# Pressure needed to reach a target lattice parameter c in AlBiS3 (R3c)

We look for the pressure at which the lattice parameter c of AlBiS3 (R3c) equals 16.4156 Å, allowing a tolerance of 0.0100 Å. The answer comes from calculations with PBEsol in Quantum ESPRESSO 7.5. The data set covers the settings 0, 0.5, 1 and 1.5 GPa and no others.

The first run, at 0 GPa, gives 16.5525 Å. Because pressure usually shortens the lattice parameters, a result that is too high tells us which side to search on. The next run uses 0.5 GPa and gives 16.4808 Å. The last two results, joined by a straight line, reach the target at about 0.95 GPa. Taking the nearest available setting, 1 GPa, gives 16.4106 Å. This is close enough to 16.4156 Å to stop, after three runs in total.

The complete set of runs described here is given in the table that follows, in chronological order.

| pressure (GPa) | c (Å) |
|---|---|
| 0 | 16.5525 |
| 0.5 | 16.4808 |
| 1 | 16.4106 |